**A search of crystals of space group F-43m that contain zinc for a given longitudinal speed of sound**

Out of 11 crystals of space group F-43m that contain zinc, I looked for one with a longitudinal speed of sound of 3.57 km/s, within 0.09 km/s. Each candidate was calculated in turn using MACE-MPA-0 in MACE.

The following table shows the mean nearest-neighbour distance of each candidate, which was obtained in earlier calculations.

```json
[
  {"candidate": "CaLiZn2", "mean nearest-neighbour distance (Å)": 2.91},
  {"candidate": "ZnAl5O8", "mean nearest-neighbour distance (Å)": 1.89},
  {"candidate": "ZnCr4FeS8", "mean nearest-neighbour distance (Å)": 2.35},
  {"candidate": "YTaZnRe", "mean nearest-neighbour distance (Å)": 2.85},
  {"candidate": "ScTaZnRe", "mean nearest-neighbour distance (Å)": 2.77},
  {"candidate": "ZnCoRuGe", "mean nearest-neighbour distance (Å)": 2.56},
  {"candidate": "MgZnIn4O8", "mean nearest-neighbour distance (Å)": 2.09},
  {"candidate": "CaMn4ZnSe8", "mean nearest-neighbour distance (Å)": 2.57},
  {"candidate": "Zn4TeO7", "mean nearest-neighbour distance (Å)": 1.96},
  {"candidate": "LuZnAlPd", "mean nearest-neighbour distance (Å)": 2.84},
  {"candidate": "MgTi4ZnS8", "mean nearest-neighbour distance (Å)": 2.38}
]
```

In earlier results for crystals of space group F-43m that contain zinc, the mean nearest-neighbour distance and the longitudinal speed of sound mostly move in opposite directions, with a larger mean nearest-neighbour distance going with a lower longitudinal speed of sound, and this guided the choice.

For the first candidate, LuZnAlPd, the longitudinal speed of sound is 3.71 km/s.

The value is above the target, so the next candidate has a larger mean nearest-neighbour distance. This is YTaZnRe (2.85 Å), which gives 4.08 km/s.

Contrary to the rule of thumb, YTaZnRe is further from the target, so other factors besides the mean nearest-neighbour distance must play a part. The search continues. Since the result is too high, I moved to CaLiZn2, whose mean nearest-neighbour distance is larger at 2.91 Å, and this gives 3.51 km/s.

This is close enough to 3.57 km/s to meet the tolerance, so this crystal is the one that was wanted.